The aim is to find the biaxial strain in the (0001) plane that brings the strain normal to the plane of Hf3N2 (R-3m) to 0.6 % within 0.1 %, using rev-vdW-DF2 calculations performed in CP2K. The available runs are restricted to the settings -2, -1, +1 and +2 %.

A first calculation at -2 % gives 1.3 %. As the current value is too high and a crystal that is stretched in a plane usually gets thinner across it, the search moves to -1 %. The result there is 0.6 %. This meets the target within the tolerance, and the search is concluded.